The aim is a crystal among 8 crystals that contain lithium whose elastic constant C11 is 62.86 GPa, within 2.00 GPa. The elastic constant C11 is obtained with optB88-vdW in SIESTA 5.4.2 for one candidate after another.

The following values of mean nearest-neighbour distance come from earlier calculations on the candidates.

| candidate | mean nearest-neighbour distance (Å) |
|---|---|
| Li5AgSO2 (P4/mmm) | 2.049 |
| LiMg (CsCl type) | 2.971 |
| LiAg3Cl4 (P-43m) | 2.471 |
| BaLiAs (P-6m2) | 2.908 |
| LiMgAgSn (F-43m) | 2.926 |
| LiMgSb (P4/nmm) | 2.849 |
| Li2PbAsN (P4/mmm) | 2.338 |
| LiMgBi (P4/nmm) | 2.931 |

Earlier data on crystals that contain lithium show that the elastic constant C11 is mostly lower where the mean nearest-neighbour distance is larger. This holds for crystals that contain lithium and directs the search.

The first candidate is LiMgSb, with an elastic constant C11 of 78.55 GPa.

Since the value is above the target, LiMg is chosen for its larger mean nearest-neighbour distance of 2.971 Å. Its result is 40.18 GPa.

By a straight line through the two latest results, the target lies near a mean nearest-neighbour distance of 2.899 Å. The nearest remaining candidate is BaLiAs, with 2.908 Å, which gives 75.17 GPa.

The last two results, joined by a straight line, point to a mean nearest-neighbour distance of about 2.930 Å. LiMgBi, at 2.931 Å, is the closest left and gives 63.67 GPa.

The crystal matches the target of 62.86 GPa. The search ends after four runs.